### Matching a desired lattice parameter a within crystals of the CsCl type

Among 11 crystals of the CsCl type, the one with a lattice parameter a of 3.888 Å, within 0.040 Å, was sought. The lattice parameter a was calculated for one candidate at a time with BLYP+D3(BJ) in VASP 6.6.1.

Each candidate's mean atomic mass, known beforehand, is shown below.

```
candidate  mean atomic mass (u)
AlNi                       42.8
SnTe                      123.2
AlRu                       64.0
LiF                        13.0
BiS                       120.5
NaCl                       29.2
MgB                        17.6
TiAl                       37.4
PbTe                      167.4
LaIn                      126.9
AlFe                       41.4
```

Earlier results for crystals of the CsCl type show that those with a higher mean atomic mass mostly have a larger lattice parameter a. This relation was used to guide the choice of candidates.

For LiF, the first candidate, the calculation gave 2.479 Å.

Too low a result led to the choice of a crystal with a higher mean atomic mass, namely PbTe (167.4 u), which yielded 4.079 Å.

A crystal with a lower mean atomic mass was needed after this high value, and LaIn, at 126.9 u, was calculated, giving 3.906 Å.

With 3.906 Å, LaIn lies within the tolerance of the target. The search required three runs.